# Tuning the mean nearest-neighbour distance of GeSn (I-4m2) by strain along [110] under uniaxial stress

For GeSn (I-4m2), the strain along [110] under uniaxial stress is sought at which the mean nearest-neighbour distance equals 2.8266 Å within 0.0020 Å. All runs use PBEsol in GPAW. Runs exist for 0, +1.2, +2.4 and +3.6 % only.

Starting at +1.2 % yields 2.8373 Å. At this point the value is too high. From physics, stretching a crystal usually moves its atoms apart, so 0 % comes next, with a result of 2.8263 Å. At 0 %, with 2.8263 Å, the target of 2.8266 Å is met. The search took two runs.